Search over biaxial strain in its plane for a target mean nearest-neighbour distance in TiClO (single layer)

This section describes a search for the biaxial strain in its plane that brings the mean nearest-neighbour distance of TiClO (single layer) to 2.0687 Å, within a tolerance of 0.0040 Å. All runs used LDA in CP2K. Only the settings -2.4, -1.2, 0, +1.2 and +2.4 % are accessible in these calculations.

We started at 0 %, which gives 2.1041 Å. At this point the value is too high. It is known that stretching a crystal usually moves its atoms apart. Following this, we chose -1.2 %, which gives 2.0858 Å. The linear estimate based on the last two runs is about -2.3 %. At -2.4 %, the nearest setting available, the result is 2.0678 Å. That result lies within the tolerance, so the search stops after three runs.

Each run mentioned in the text appears in the table below, arranged in the order of calculation.

| strain (%) | mean nearest-neighbour distance (Å) |
|---|---|
| 0 | 2.1041 |
| -1.2 | 2.0858 |
| -2.4 | 2.0678 |